Selection of crystals that contain selenium by effective hole mass

This search looked among 10 crystals that contain selenium for one with an effective hole mass of 0.13 mₑ, within 0.01 mₑ. Candidates were calculated one after another using revPBE+D3(BJ) in GPAW 26.7.0. Earlier calculations had already given the minimum direct gap for every candidate, as shown in the following table.

```
candidate  structure  minimum direct gap (eV)
Ga4SeS3         P3m1                      1.4
Al4Se3S         P3m1                      2.3
GaInSe2          R3m                      0.4
Zn4SeS3        P-43m                      2.0
Al2SeS         P-6m2                      2.3
Be4SeS3        P-43m                      2.6
In2SeS         P-6m2                      0.5
In4SeS3         P3m1                      0.8
Cd4SeS3        P-43m                      1.1
Al4SeS3         P3m1                      2.4
```

For crystals that contain selenium, earlier results indicated that the effective hole mass is mostly larger where the minimum direct gap is larger. This was used to pick candidates. Al4Se3S was taken as the first candidate. Its effective hole mass was 0.43 mₑ. Being too high, this pointed to a crystal with a smaller minimum direct gap. The choice was GaInSe2, with 0.4 eV, and it gave 0.14 mₑ. The target of 0.13 mₑ was met by GaInSe2, at 0.14 mₑ, after two runs.